**The density of ZnHgS2 (P6_3mc) as a function of pressure**

At which pressure does the density of ZnHgS2 (P6_3mc) come to 6.414 g/cm³, within 0.020 g/cm³? I answered this with r2SCAN calculations in VASP. The available settings are 0, 1.5, 3 and 4.5 GPa. No runs are possible between or beyond these values.

My first run was at 0 GPa. It gave 6.049 g/cm³.

The value so far is too low. Since pressure raises the density, I moved to 1.5 GPa, which gave 6.184 g/cm³.

A straight line through the last two runs reaches the target at about 4.1 GPa. The nearest setting available is 4.5 GPa, and it gave 6.427 g/cm³.

Since this lies within the tolerance, no further runs were needed. The search took three runs in total.